The task was to set the pressure so that GeO2 (rutile) had a lattice parameter c of 2.8651 Å, within 0.0008 Å. Calculations with LDA in Quantum ESPRESSO answered it. The answer had to come from runs at 0, 2, 4 and 8 GPa. Those were the only settings allowed.

The search began at 0 GPa, which gave 2.8688 Å. Pressure usually shortens the lattice parameters. The value so far was too high, so this fixed the side to search. We ran 4 GPa and obtained 2.8609 Å. From the last two runs, a straight line gave about 1.9 GPa. We took 2 GPa, the closest available. It gave 2.8648 Å. This lay within the tolerance of the target, so we stopped.